For Al3Cu2Rh (Fmm2), I'm looking for the pressure that gives a density of states near the Fermi level of 0.375 states/eV per atom ± 0.006 states/eV per atom, using PBE in SIESTA. These runs start from structures that r2SCAN had already relaxed. The runs are limited to the following settings: 0, 2.5, 5 and 10 GPa.

Run 1 at 5 GPa comes out at 0.360 states/eV per atom. The value is below the target, but one run says nothing about the slope. A second run at 0 GPa gives 0.390 states/eV per atom. A straight line through the last two runs reaches the target at about 2.5 GPa. The nearest available setting is 2.5 GPa, which gives 0.375 states/eV per atom. That meets the target of 0.375 states/eV per atom within the tolerance. The search is finished.